Among 8 crystals of space group P3m1, we searched for one with an effective hole mass of 0.35 mₑ, within 0.01 mₑ, calculating one candidate at a time with VASP at the SCAN level.

Table entries below give the band gap of each candidate as known from earlier calculations.

| candidate | band gap (eV) |
|---|---|
| Cd4Te3Se | 0.7 |
| LaScO3 | 4.0 |
| SrAlSnH | 0.8 |
| InAlSb2 | 0.6 |
| Ga2BSbAs2 | 0.9 |
| AlInAsP | 1.2 |
| Mg2PI | 2.5 |
| Al2BP3 | 1.3 |

For crystals of space group P3m1, earlier results indicate that the effective hole mass is mostly larger where the band gap is larger. We use this to guide the choice.

Calculated first, AlInAsP has an effective hole mass of 0.22 mₑ. The value lies below the target, and the next candidate, Al2BP3, has a larger band gap of 1.3 eV. It yields 0.35 mₑ. This matches the target of 0.35 mₑ within the tolerance, so this crystal is the one in question.